The aim is a strain normal to the plane of -1.63 % for WMoSe2S2 (P-6m2), within 0.20 %, and the setting to vary is the biaxial strain in the (0001) plane. Each run is a PET-OMat-S+D3(BJ) calculation in UPET 0.3.1. For this question I work with the settings -3, -1.5, +1.5 and +3 % only, because those are the ones at which a run can be done.

At +1.5 % I obtain -0.77 %.

The value so far is too high. Since a crystal that is stretched in a plane usually gets thinner across it, I move to +3 %, which gives -1.51 %.

This is near enough to -1.63 %, and the search is finished.